Determination of the strain along [001] under uniaxial stress that yields a prescribed band gap in Si2GeO6 (C222)

Calculations with PBEsol in GPAW are used to find the strain along [001] under uniaxial stress for which Si2GeO6 (C222) attains a band gap of 4.58 eV, to within 0.01 eV. The settings considered here are restricted to 0, +1, +2 and +3 %.

A first calculation at +3 % gives 4.50 eV. The first calculation used the setting at one end of the range and gave a value below the target. The search was accordingly restricted to the remaining side, where +1 % yielded 4.58 eV. The result is therefore sufficiently close to the target of 4.58 eV, and no further runs were needed.